## Finding the pressure at which LiNbO3 (R3c) reaches a given Poisson's ratio

The target is a Poisson's ratio of 0.259 for LiNbO3 (R3c), within 0.002, and the setting to find is the pressure. The runs used PBEsol in VASP 6.6.1. Settings other than 0, 4, 8 and 16 GPa cannot be run.

Starting at 4 GPa gives 0.270. That is too high, and one run does not show which way to go, so the second run is at 8 GPa. It gives 0.280. From a straight line through the last two points, the target falls at about -0.4 GPa. At 0 GPa, the nearest setting, the result is 0.258. This lies within the tolerance of the target, which ends the search.